Which of 12 crystals that contain arsenic has a shear modulus of 45.2 GPa, within 3.0 GPa? We calculated the shear modulus with PET-OMat-S in UPET 0.3.1, one candidate at a time. For each candidate, the mean nearest-neighbour distance is known from earlier calculations, as shown in the following table.

```
candidate	mean nearest-neighbour distance (Å)
In6Sb3As2P (P3m1)	2.726
Al8As7P (Pmm2)	2.458
AlIn2SbAs4 (P3m1)	2.633
Al2GaAs3 (Imm2)	2.483
Al5As3P2 (R3m)	2.426
Al2In2Sb3As (Fmm2)	2.639
Fe4Sb3AsS4 (P1)	2.301
NaAs (P2_12_12_1)	2.736
Li2TaAsO6 (R3)	1.898
Si3As4 (P6_3/m)	2.416
GaB2Sb2As (P3m1)	2.271
TaAs (rock salt)	2.636
```

Among crystals that contain arsenic, a larger mean nearest-neighbour distance mostly goes with a lower shear modulus, according to earlier results. This trend guided the search.

For Al2In2Sb3As, the first candidate, the shear modulus is 24.6 GPa. The result falls short of the target. Al2GaAs3, with its smaller mean nearest-neighbour distance of 2.483 Å, gives 39.8 GPa. A straight line through the last two results puts the target at a mean nearest-neighbour distance of about 2.428 Å. Of the remaining candidates, Al5As3P2 comes nearest (2.426 Å). It gives 42.5 GPa. This is the crystal that was sought.